### Finding a specified Debye temperature among crystals of space group C2/m

The question is which of 11 crystals of space group C2/m has a Debye temperature of 734.2 K, within 20.0 K. We calculate the Debye temperature for one candidate at a time, with PET-OMAD-S in UPET.

Previous calculations provide the mean nearest-neighbour distance of all candidates, and we summarise them in the table that follows.

```json
[
  {"candidate": "Zr2Ti3N5", "mean nearest-neighbour distance (Å)": 2.1267},
  {"candidate": "Y2Sc2GaN5", "mean nearest-neighbour distance (Å)": 2.1922},
  {"candidate": "Hf3NbN4", "mean nearest-neighbour distance (Å)": 2.2109},
  {"candidate": "Ti2SiGe", "mean nearest-neighbour distance (Å)": 2.5951},
  {"candidate": "TaP2", "mean nearest-neighbour distance (Å)": 2.4462},
  {"candidate": "NbVC2", "mean nearest-neighbour distance (Å)": 2.1057},
  {"candidate": "InPt4Sb", "mean nearest-neighbour distance (Å)": 2.6633},
  {"candidate": "Hf8C3N3", "mean nearest-neighbour distance (Å)": 2.2289},
  {"candidate": "TiTa2VC4", "mean nearest-neighbour distance (Å)": 2.1439},
  {"candidate": "Hf4CN3", "mean nearest-neighbour distance (Å)": 2.2473},
  {"candidate": "Ba2Nb2O7", "mean nearest-neighbour distance (Å)": 1.9883}
]
```

To guide the choice, we rely on a trend seen in earlier results for crystals of space group C2/m: where the mean nearest-neighbour distance is larger, the Debye temperature is mostly lower.

1. For Zr2Ti3N5, the first candidate, the Debye temperature is 708.5 K.
2. The value falls short of the target. A candidate with a smaller mean nearest-neighbour distance is NbVC2 (2.1057 Å), and its result is 727.8 K.

This value matches the target of 734.2 K, so the crystal is the one sought, and we stop here.